To find the strain along [100] under uniaxial stress giving SiGeO4 (Cmmm) a band gap of 2.766 eV (tolerance 0.010 eV), a series of PBE calculations was carried out in the unnamed code. Runs can be carried out at -2.4, -1.2, 0, +1.2 and +2.4 %, and nowhere in between.

A first run at 0 % yields 2.716 eV.

This is too low, and a single run does not show which way to move, so a second run is made at -2.4 %. It gives 2.826 eV.

A linear estimate from the last two runs puts the target at roughly -1.1 %. The closest setting available is -1.2 %, and it gives 2.770 eV.

As this is within the tolerance around the target, the search ends.